Determination of the pressure yielding a specified minimum direct gap for H15C14SO (P-1)

A minimum direct gap of 0.834 eV, within 0.010 eV, was sought for H15C14SO (P-1) by varying the pressure. All runs were performed with r2SCAN+D3(BJ) in the unnamed plane-wave code. No settings other than 0, 1, 2 and 4 GPa can be used in the calculations.

At 0 GPa, the first calculation yielded 0.908 eV.

With the first run placed at the end of the range and its value found to be too high, the settings on one side were excluded. The calculation at 2 GPa followed and gave 0.767 eV.

By a linear estimate, the target is reached at about 1.0 GPa. The run at the nearest setting, 1 GPa, yielded 0.831 eV.

This result is within the tolerance, so the search was concluded.